A crystal of specified effective hole mass from crystals of space group Imm2

r2SCAN calculations in the unnamed plane-wave code, one candidate at a time, seek an effective hole mass of 1.62 mₑ (within 0.05 mₑ) among 9 crystals of space group Imm2. The table lists the band gap of each candidate, as obtained in earlier calculations.

| candidate | band gap (eV) |
|---|---|
| Al2Ga2InAs5 | 1.178 |
| HfSi2SnO8 | 3.721 |
| ZnCd2Te3 | 1.280 |
| Ag2GeTeS2 | 0.404 |
| Al2Ga2InN5 | 1.918 |
| Al2Ga2InP5 | 1.742 |
| Cd5Se4S | 1.088 |
| Ba3In2Se3O3 | 0.786 |
| SiGeSnPbO8 | 1.213 |

Earlier results for crystals of space group Imm2 show that a larger band gap mostly goes with a larger effective hole mass. This guides the choice among the candidates.

First candidate: Al2Ga2InP5, giving 0.32 mₑ. This is too low, so a crystal with a larger band gap comes next: HfSi2SnO8, with 3.721 eV. It gives 1.63 mₑ. This crystal meets the target 1.62 mₑ within the tolerance and ends the search after two runs.